Which biaxial strain in the (0001) plane gives GePb2S3 (P-3m1) the wanted volume per atom

Here I determine the biaxial strain in the (0001) plane at which GePb2S3 (P-3m1) reaches a volume per atom of 23.00 Å³, within 0.06 Å³, by calculation with PBEsol in Quantum ESPRESSO 7.5. I can only carry out calculations at -2.4, -1.2, 0, +1.2 and +2.4 % and at no other setting.

My first calculation is at 0 %, and the result is 23.31 Å³.

-2.4 % is the next setting I try, because the value is too high and stretching a crystal usually gives it more volume. It yields 22.73 Å³.

A linear estimate from the last two runs puts the target at about -1.3 %. I use the nearest setting, -1.2 %, and obtain 23.02 Å³.

This satisfies the tolerance, so no further run is needed.